## A target minimum direct gap among crystals of three elements

The aim is a minimum direct gap of 2.26 eV (within 0.06 eV) among 8 crystals of three elements. r2SCAN calculations in the unnamed code treat one candidate at a time. As a starting point, the table below gives the mean nearest-neighbour distance of each candidate from earlier calculations.

| candidate | structure | mean nearest-neighbour distance (Å) |
|---|---|---|
| ScFeO3 | R32 | 1.9961 |
| Ti3GeO8 | Pmmm | 1.9271 |
| ZnCdTe2 | P-4m2 | 2.7077 |
| ScAlN2 | Pna2_1 | 1.9332 |
| VAg3Te4 | P-43m | 2.6541 |
| Pb6SeS5 | P-6m2 | 2.9163 |
| Pb3SeS2 | I4/mmm | 2.9790 |
| Pb7SeS6 | C2/m | 2.9861 |

The choice of candidates relies on a trend from earlier results for crystals of three elements: a larger mean nearest-neighbour distance mostly goes with a smaller minimum direct gap.

Starting with VAg3Te4 yields 0.84 eV. A smaller mean nearest-neighbour distance is needed, and ScAlN2 (1.9332 Å) is calculated next, returning 3.47 eV. Next is ScFeO3, whose mean nearest-neighbour distance of 1.9961 Å is larger. Its result is 2.10 eV. Combining the completed calculations with the search criterion places the mean nearest-neighbour distance of the sought crystal between 1.9332 Å and 1.9961 Å. None of the untested candidates lies within this window. Among the crystals computed so far, ScFeO3 came closest, with 2.10 eV.